I ask at which thickness of a hydrogen-capped film with (110) faces the ionisation energy of C (diamond) reaches 3.60 eV, within 0.04 eV, and answer it with HSE06@PBE calculations in GPAW. The structures used here had been relaxed beforehand with PBEsol, not with the method of the calculations themselves. Calculations can be done at 3.8, 10.1, 16.4 and 22.7 Å and at no other settings.

The first run, at 3.8 Å, gives 4.50 eV. The first run used a setting at one end of the available range, and its result was too high. Only the settings on one side of it are left, so I run 16.4 Å next. It gives 3.52 eV. With the target enclosed by the runs at 3.8 Å and 16.4 Å, I take 10.1 Å from the interval between them and obtain 3.63 eV. This meets the target of 3.60 eV within the tolerance, so no further run is needed.